The question is which of 10 crystals that contain tin has a maximum zone-centre phonon frequency without LO shift of 934.4 cm⁻¹, within 30.0 cm⁻¹. I calculated the maximum zone-centre phonon frequency without LO shift with SevenNet-0+D3(BJ) in SevenNet, one candidate at a time. The table below lists the bulk modulus of each candidate, as known from earlier calculations.

\begin{tabular}{lr}
\hline
candidate & bulk modulus (GPa) \\
\hline
Si5SnN8 (F-43m) & 307.3 \\
ZrSnS4 (P2/m) & 34.1 \\
Ti2SiSnO8 (Imm2) & 219.9 \\
Ca2HfSnO6 (C2/m) & 155.8 \\
Sn3Se4S2 (Cm) & 36.5 \\
Sn3CO8 (C2) & 106.8 \\
HfSn3SeS7 (P3m1) & 32.6 \\
Si2GeSnO8 (Cmm2) & 231.2 \\
Sn3Se2S4 (C2/m) & 26.8 \\
Zn2GeSnO6 (R3) & 160.4 \\
\hline
\end{tabular}

The earlier results for crystals that contain tin point to a trend: a higher bulk modulus mostly goes along with a higher maximum zone-centre phonon frequency without LO shift. That's what guides the choice here. First up: Si5SnN8, with a maximum zone-centre phonon frequency without LO shift of 1087.3 cm⁻¹. Too high. Moving to a lower bulk modulus, the next candidate is Ti2SiSnO8 (219.9 GPa), which gives 805.4 cm⁻¹. A straight-line fit to the last two points suggests a bulk modulus of about 259.9 GPa. That makes Si2GeSnO8 (231.2 GPa) the best remaining pick, and it comes out at 871.4 cm⁻¹. After three runs, I have to report that the search came up empty. The results and the search rule both point to a bulk modulus somewhere between 231.2 GPa and 307.3 GPa, and there's no untried candidate in that interval. Si2GeSnO8's value of 871.4 cm⁻¹ was the nearest we got.